Finding the pressure that gives BaHfAl2O6 (R32) the wanted minimum direct gap

Let's find which pressure brings the minimum direct gap of BaHfAl2O6 (R32) to 3.30 eV, within 0.01 eV. The calculations use PBE in GPAW. Runs exist for 0, 3, 6 and 12 GPa. Those are the only settings we can pick from.

At 0 GPa, the first calculation comes out at 3.17 eV. So the opening run was at the edge of the range, and it gave too low a value. There is no room to go further out, which means every remaining candidate is on one side. We take 6 GPa next and get 3.24 eV.

If we draw a straight line through the last two runs, it reaches the target at about 11.1 GPa. The nearest setting we can use is 12 GPa, and that gives 3.30 eV. That meets the target: at 12 GPa we get 3.30 eV, after three runs in total.